The search is for one of 10 crystals that contain scandium with a median optical transition energy of 5.214 eV, give or take 0.200 eV. Each candidate is calculated in turn with r2SCAN in VASP 6.6.1. We can start from earlier results, which give the following values of band gap for the candidates.

```
candidate    structure  band gap (eV)
La2ScAlO6          R-3            4.9
ScB3N4           P-43m            3.3
Sc3Ga5N8         I-4m2            2.5
ScN        zinc blende            2.8
ScAg2AsS4         P2/m            0.4
ScAg2BiS4         P2/m            1.1
ScTaSn2O6        Fm-3m            2.2
LaScAl2O6        P-3m1            4.0
Sc3GaN4          P-43m            2.4
ScAg2SbS4         P2/m            0.5
```

Past results for crystals that contain scandium point the way, since a larger band gap in these crystals has mostly come with a higher median optical transition energy.

The first candidate is La2ScAlO6, with a median optical transition energy of 8.961 eV. That is too high, so the next pick has a smaller band gap: Sc3Ga5N8, at 2.5 eV. It gives 6.510 eV. The last two results, joined by a straight line, reach the target at a band gap of about 1.2 eV. Among the remaining crystals, ScAg2BiS4 is nearest with 1.1 eV, giving 3.697 eV. The linear estimate from the last two results is a band gap of about 1.9 eV. That makes ScTaSn2O6, with 2.2 eV, the nearest remaining match, and it gives 5.606 eV. So the search closes without a find. To reach the target of 5.214 eV, the guiding rule and the numbers gathered so far call for a band gap between 1.1 eV and 2.2 eV. None of the candidates left to try sits there, and the nearest value we saw was 5.606 eV, for ScTaSn2O6.